Goal: the strain along [110] under uniaxial stress at which the minimum direct gap of GaPb2SbO6 (P4/mmm) reaches 0.656 eV, within 0.010 eV. Calculations with PBEsol in VASP answer this. The available settings are limited to 0, +0.75, +1.5 and +2.25 %.

Starting at +1.5 % gives 0.586 eV.
Too low. One point gives no direction, so the second run is at +2.25 %, giving 0.518 eV.
The last two runs, joined by a straight line, point to about +0.73 %. The nearest setting available is +0.75 %, which gives 0.654 eV.
The target, 0.656 eV, is met within tolerance. Search complete.